For NaFeN (P6_3mc), which biaxial strain in the (10-10) plane gives a maximum zone-centre phonon frequency without LO shift of 639.1 cm⁻¹, within 0.7 cm⁻¹? We answer this with calculations in UPET, using PET-OMat-S+D3(BJ). Runs are possible at -1, -0.5, 0, +0.5 and +1 % and at no other settings.

Starting at -1 %, we obtain 641.1 cm⁻¹. With the first setting already at the limit of the range and its result too high, every remaining candidate lies on one side. Next in line is -0.5 %, with a result of 637.7 cm⁻¹. The search ends without a setting that fits. Between -1 % and -0.5 %, which sit next to each other among the available settings, the results bracket 639.1 cm⁻¹ but both miss the tolerance. The nearer one is -0.5 %, giving 637.7 cm⁻¹, and a straight-line estimate places the target at about -0.71 %.